# Finding a crystal among crystals that contain sodium that has the wanted volume per atom

The aim is to find, among 9 crystals that contain sodium, one with a volume per atom of 12.1 Å³, within 0.7 Å³. We calculate the volume per atom for one candidate at a time with r2SCAN in VASP 6.6.1. For each candidate, the mean atomic mass is already available:

```
candidate           mean atomic mass (u)
Na2PtC2 (P-3m1)                     53.0
NaLaCo4O8 (F-43m)                   37.5
NaBr (NiAs type)                    51.4
Na3Sc3Ga2N6 (P-6)                   30.5
Na2CaYCuS4 (P-42m)                  40.8
NaCuO2 (Cmc2_1)                     29.6
K3NaCrCl6 (R-3m)                    36.8
Na2PdF6 (Fm-3m)                     29.6
NaLiTaNbSe6 (Cm)                    77.8
```

In earlier results for crystals that contain sodium, the ones with a higher mean atomic mass have mostly had a larger volume per atom too. We use this to pick the next candidate.

The search begins with NaBr, at 26.8 Å³.

Too high. We move to a lower mean atomic mass and try NaCuO2 (29.6 u), which gives 11.8 Å³.

That matches the target of 12.1 Å³, so the search ends here.